**Screening crystals of three elements for a target Young's modulus**

We search 9 crystals of three elements for a Young's modulus of 62.02 GPa, allowing a deviation of 8.00 GPa. The calculations, one candidate at a time, use PBEsol in VASP.

For every candidate the volume per atom is known from earlier calculations, and the table below summarises these values.

```
candidate	structure	volume per atom (Å³)
SrYPb6	Fm-3m	28.83
Ta2NbN3	Amm2	10.65
NbRuMo2	P4/mmm	15.34
Y2BiAs	P4/mmm	27.13
ScTaO4	I-4m2	13.12
GeSnTe2	P4/mmm	28.48
In3As2P	Imm2	27.25
YGaO3	P6_3/mmc	12.28
LaAl3Ag2	P6/mmm	19.37
```

For crystals of three elements, earlier results suggest that a larger volume per atom mostly goes with a lower Young's modulus. This trend helps us decide which candidate to try next.

We begin the search with Ta2NbN3, obtaining a Young's modulus of 603.53 GPa. Since we are above the target, the next candidate should have a larger volume per atom. We choose SrYPb6, whose volume per atom is 28.83 Å³, and get 46.06 GPa. A straight line through the last two results puts the target at a volume per atom of about 28.31 Å³. Nearest remaining: GeSnTe2 (28.48 Å³), which gives 90.58 GPa. At this point the search comes to an end without finding the crystal it was meant to find. What we have learned so far, together with the guiding rule, narrows the expected volume per atom to the range from 28.48 Å³ to 28.83 Å³, but no candidate left untried has a value in that range. Of all the crystals computed, SrYPb6 came closest, with 46.06 GPa.